The aim is to find, among 10 elemental crystals, one with an elastic constant C11 of 331.1 GPa (tolerance 8.0 GPa). Candidates are calculated one by one using revTPSS in VASP 6.6.1. The candidates and their volumes per atom, as obtained in earlier calculations, are as follows:

| candidate | structure | volume per atom (Å³) |
|---|---|---|
| Ta | bcc | 17.77 |
| Au | bcc | 17.09 |
| C | diamond | 5.64 |
| Pd | fcc | 14.58 |
| Pt | fcc | 15.02 |
| Fe | bcc | 10.95 |
| Ti | fcc | 16.93 |
| Ni | fcc | 10.36 |
| Au | fcc | 17.04 |
| Sn | diamond | 35.06 |

Among elemental crystals, a larger volume per atom has mostly gone with a lower elastic constant C11 in earlier results. The search used this as a guide.

The first candidate is Au (bcc), with an elastic constant C11 of 166.7 GPa. To bring the value up, a candidate with a smaller volume per atom is needed. Fe, whose volume per atom is 10.95 Å³, gives 328.1 GPa. The result lies within the tolerance, which makes this the crystal being looked for.